We want to find the biaxial strain in the (100) plane at which KLaNb2O6 (P4/mmm) has a volume per atom of 13.671 Å³, give or take 0.020 Å³. The runs use MACE-MPA-0 in MACE. Only the settings -1, -0.5, 0, +0.5 and +1 % can be computed, and the search is restricted to these values.

Our starting point is 0 %, which gives 13.487 Å³. The result so far is too low, and stretching a crystal usually gives it more volume. On that basis the search continues with +0.5 %, which returns 13.578 Å³. A linear estimate from the last two runs puts the target near +1.01 %. We run at +1 %, the closest setting available, and get 13.670 Å³. The result lies within the tolerance, which completes the search after three runs.